At which biaxial strain in the (0001) plane does the band gap of Al2SeS (P3m1) come to 1.205 eV, within 0.010 eV? I used LDA calculations in GPAW to find out. Only the settings -0.8, 0, +0.8 and +1.6 % are open to calculation here.

The first run, at 0 %, gives 1.146 eV. That is too low, and one run does not show which way to go, so I made a second run at −0.8 %. It gives 1.209 eV. I accepted this value, since it lies within the tolerance, and made no further runs. From an interpolation between the runs, I estimate that exactly 1.205 eV is reached near −0.749 %.